The task is to bring the formation energy of Al3GaO6 (Pm) to -1.6775 eV/atom, within 0.0500 eV/atom, by changing the share of Al replaced by In. Each run is a PBEsol calculation in VASP 6.6.1. We can only run the calculation at 0, 33.3, 66.7 and 100 %. No other settings are available.

Our first calculation is at 33.3 %. It yields -2.4116 eV/atom. The value is too low. We do not yet know the direction, so a second run is made at 0 %. The result is -2.7176 eV/atom.

This moved away from the target. The next run is at 100 %, on the other side. The result is -1.7025 eV/atom. This meets the target. The search is over after three runs.